This section describes a search among 9 crystals of space group R3m that contain arsenic for one whose density equals 4.022 g/cm³, within 0.090 g/cm³. Each candidate is calculated individually with PET-MAD-S 1.6 in UPET 0.3.1. The known values of mean atomic mass for the candidates are given below.

| candidate | mean atomic mass (u) |
|---|---|
| AlInB2As4 | 58 |
| Al3Ga2As3P2 | 51 |
| AlGa3In4Sb4As4 | 93 |
| Al2InBAs4 | 60 |
| In5As4P | 90 |
| GaAl3As4 | 56 |
| Al3GaInAs5 | 64 |
| MgPtAs2 | 92 |
| InBBiAs | 102 |

In earlier results for crystals of space group R3m that contain arsenic, those with a higher mean atomic mass have mostly shown a higher density. The search makes use of this relation when selecting candidates. Starting with Al3GaInAs5, the result obtained is 4.436 g/cm³. Being above the target, this result points to a crystal with a lower mean atomic mass. GaAl3As4, whose mean atomic mass is 56 u, gives 4.084 g/cm³. This crystal is therefore the one sought, and the search ends after two runs.